Calculations with PET-MAD-S 1.6 in UPET are made, candidate by candidate, to find which of 8 crystals that contain molybdenum reaches a density of 10.37 g/cm³ within 0.20 g/cm³.

The mean atomic mass is already known for each candidate and is listed below.

| candidate | structure | mean atomic mass (u) |
|---|---|---|
| W2MoSe9 | Cmmm | 97.9 |
| HfTi2MoN4 | P3m1 | 53.3 |
| HfMo3N4 | P-3m1 | 65.3 |
| NbW3Mo2 | Amm2 | 139.4 |
| Zr2TiMoN4 | P2/m | 47.8 |
| WMoB4 | P-6m2 | 53.8 |
| WMo4 | I4/m | 113.5 |
| WMo2C3 | P-6m2 | 68.6 |

A trend is known from earlier results for crystals that contain molybdenum: a higher mean atomic mass mostly goes with a higher density. It is applied here to guide the choice. Calculation of the first candidate, WMo2C3, yields 10.90 g/cm³. A lower mean atomic mass is sought because the last value is too high. The candidate HfMo3N4 (65.3 u) is taken and gives 10.36 g/cm³. The target of 10.37 g/cm³ is met, so this is the crystal that was looked for.